Matching a target Debye temperature within crystals that contain magnesium

Problem: from 15 crystals that contain magnesium, find a crystal with a Debye temperature of 699.86 K (tolerance 20.00 K). The Debye temperature is computed with PBEsol in the unnamed plane-wave code for one candidate at a time.

For each candidate, the table lists the volume per atom obtained in earlier calculations.

| candidate | volume per atom (Å³) |
|---|---|
| Y3Mg2Zn (P-3m1) | 24.794 |
| MgZn4O5 (I-4m2) | 11.786 |
| MgNi5Te6 (P-31m) | 18.854 |
| MgVO2 (C2/m) | 9.287 |
| Mg2V2O7 (C2/m) | 12.044 |
| Mg8TeSe4S3 (R-3m) | 19.883 |
| MgCdTe2 (P-3m1) | 26.600 |
| MgTiO3 (C2/m) | 10.411 |
| Ca2LiMg2B3N6 (Fmmm) | 11.177 |
| CaMgO4 (P2_1/c) | 11.026 |
| MgWN2 (P6_3/mmc) | 9.623 |
| Mg2Ni3N (R-3m) | 11.386 |
| Mg2SeS (R-3m) | 18.788 |
| Mg2TeSe (P-6m2) | 23.047 |
| MgZn4O5 (C2/m) | 9.633 |

For crystals that contain magnesium, earlier results suggest that a larger volume per atom usually comes with a lower Debye temperature, so the choice follows that trend.

We start with MgCdTe2, which gives 170.28 K.

This is too low, so a crystal with a smaller volume per atom is taken next: MgVO2, with 9.287 Å³. It gives 749.60 K.

Linear estimate from the last two results: the target should lie at a volume per atom near 10.773 Å³. The closest remaining candidate is CaMgO4, with 11.026 Å³. Its result is 543.65 K.

The last two points, taken on a straight line, give about 9.707 Å³ as the volume per atom for the target. The nearest remaining crystal is MgZn4O5 (C2/m), at 9.633 Å³, and it yields 545.13 K.

Since the value falls short of the target, we turn to a crystal with a smaller volume per atom, MgWN2 (9.623 Å³). Its result is 696.79 K.

Since this value is within the tolerance of the target, the crystal is the one sought, found after five runs.